Tuning the maximum zone-centre phonon frequency without LO shift of TaC (rock salt) by biaxial strain in the (001) plane

Aim: the biaxial strain in the (001) plane that brings the maximum zone-centre phonon frequency without LO shift of TaC (rock salt) to 616.04 cm⁻¹, within 4.00 cm⁻¹. Method: PET-OMAD-S in UPET 0.3.1. I can run the calculations only at the following settings: -2.4, -1.6, -0.8 and 0 %.

The first run, at -0.8 %, gives 590.38 cm⁻¹. The result falls short of the target. To see which way to move, I make a second run at -2.4 %, which gives 648.10 cm⁻¹. A straight line through the last two runs reaches the target at about -1.51 %. The nearest available setting is -1.6 %, which gives 618.78 cm⁻¹. That meets the target of 616.04 cm⁻¹ within the tolerance, and the search ends after three runs.